**Pressure required for a target change in volume per atom in W2Mo2Se5S3 (P3m1)**

At which pressure does the change in volume per atom of W2Mo2Se5S3 (P3m1) come to -7.8 %, within 0.3 %? Calculations with PBE+D3(BJ) in VASP 6.6.1 answer this. Only the settings 2, 4, 6 and 8 GPa can be used for the calculations.

The search begins at 4 GPa. The result is -5.8 %.

Since the result is too high and the direction is not known from a single run, we try 2 GPa. This gives -3.3 %.

A linear estimate from the last two runs puts the target at about 5.6 GPa. We run the nearest available setting, 6 GPa, and get -7.8 %.

This is within the tolerance, so the search ends here after three runs.